Here the task was to find, among 11 crystals of space group Cmmm, a crystal with a volume per atom of 14.47 Å³ (tolerance 0.40 Å³). We worked through them one by one with MACE-MPA-0 calculations in MACE. What we knew going in was the mean atomic mass of each candidate, shown below.

```
candidate,mean atomic mass (u)
K3TaNb2O9,41.9
HfTiGe2,92.9
CoMoSi4,44.5
HfNb3S8,59.5
ZrTiSe2S2,60.2
Ba4Zr5PbO15,58.1
Zr2HfSiO8,43.1
YScIn2N4,52.4
HfV3N4,48.4
TiSO,32.0
MnPt5,171.7
```

For crystals of space group Cmmm, earlier results suggested that when the mean atomic mass was higher, the volume per atom was mostly larger too. That steered the choice.

We picked ZrTiSe2S2 to start with, and it came out at 22.88 Å³. It was too high, so we went for a crystal with a lower mean atomic mass. That was TiSO, at 32.0 u, and it came out at 14.69 Å³. TiSO came out at 14.69 Å³, which met the target of 14.47 Å³. It had taken two runs.